Goal: among 12 crystals of space group Pm that contain phosphorus, one with a shear modulus of 37 GPa, within 1 GPa. The shear modulus is calculated per candidate with PET-OMat-S in UPET.

For each candidate the mean nearest-neighbour distance is already known from previous calculations, as shown below.

| candidate | mean nearest-neighbour distance (Å) |
|---|---|
| Ca3Ag2AuSb2P | 2.85 |
| GaB3Sb2AsP | 2.15 |
| Sc3B5P8 | 2.06 |
| GaIn2SbAsP | 2.58 |
| FeMoBiP | 2.45 |
| Al2Ga4Sb3P3 | 2.46 |
| Cu6AsPS8 | 2.22 |
| Y3Sc3FeSbP | 2.81 |
| Al5GaSb5P | 2.59 |
| Ga5As2P2N | 2.25 |
| AlInAsP | 2.47 |
| Ga6In6SbAs2P9 | 2.47 |

Within crystals of space group Pm that contain phosphorus, earlier results show that the shear modulus is mostly lower when the mean nearest-neighbour distance is larger. Candidates are chosen with this in mind.

1. First we calculate GaIn2SbAsP: the shear modulus is 23 GPa.
2. The result falls short of the target. We pick a crystal with a smaller mean nearest-neighbour distance, Ga5As2P2N at 2.25 Å, and obtain 45 GPa.
3. A straight line through the last two results puts the target at a mean nearest-neighbour distance of about 2.37 Å. Of those left, FeMoBiP comes nearest (2.45 Å), and it gives 38 GPa.

This crystal is the one that was looked for, and the search ends.